## Finding the thickness of a film with (11-20) faces that gives MgGeN2 (P3m1) the wanted ionisation energy

Here we search for the thickness of a film with (11-20) faces that gives MgGeN2 (P3m1) an ionisation energy of 4.70 eV, within 0.02 eV. Each run is a calculation with PBEsol in VASP. We can only run the calculations at the following settings: 6.4, 9.6, 12.8 and 16 Å. Values in between are not available.

At 16 Å, the first calculation gives 4.63 eV. Here is what we know so far: the first run used the end of the range, and its value is too low. The remaining settings all lie on one side of it. Trying 12.8 Å next, we get 4.70 eV. Good, that lies within the tolerance of the target value. The search ends here.